The band gap is to be calculated, candidate by candidate, for 12 crystals that contain zinc until one matches 3.67 eV within 0.10 eV. All runs use PBE0 in VASP. All structures had been relaxed with PBEsol prior to these calculations. The mean atomic mass of each candidate is already known and listed below.

| candidate | structure | mean atomic mass (u) |
|---|---|---|
| Zn4Te3S | Pmm2 | 85 |
| TiZnO3 | R-3 | 32 |
| MgZnCd2Te4 | P3m1 | 103 |
| Zn2Cd2Hg2Se3S3 | Pm | 91 |
| Zn5TeSeS3 | Imm2 | 63 |
| MgZnCd2S4 | P3m1 | 55 |
| MgZnCd2Se4 | P3m1 | 79 |
| ZnGa2S4 | P1 | 48 |
| MgZn2O3 | P3m1 | 34 |
| TiZnO3 | R-3c | 32 |
| ZnTe | wurtzite | 96 |
| MgZnCd2O4 | P3m1 | 47 |

Guided by earlier results for crystals that contain zinc, in which the band gap is mostly smaller where the mean atomic mass is higher, the search proceeds accordingly.

We start with ZnTe, which gives 2.96 eV. Since the value lies below the target, we choose MgZnCd2Se4, a crystal with a lower mean atomic mass (79 u). It returns 2.66 eV. The result for MgZnCd2Se4 moved away from the target, against the rule of thumb, so mean atomic mass does not account for everything. To raise the result, the search moves to a lower mean atomic mass with MgZnCd2S4 (55 u), which gives 3.41 eV. Linear estimation gives a mean atomic mass of about 47 u for the target. Among the candidates left, MgZnCd2O4 lies nearest at 47 u, and its result is 2.23 eV. Against expectation, the value for MgZnCd2O4 moved away from the target, showing that mean atomic mass is not all that counts. Since the value lies below the target, we choose TiZnO3 (R-3), a crystal with a lower mean atomic mass (32 u). It returns 5.47 eV. A linear estimate from the last two results places the target near a mean atomic mass of 40 u. The closest remaining candidate, MgZn2O3 at 34 u, yields 3.69 eV. The search concludes with this crystal, which matches the target.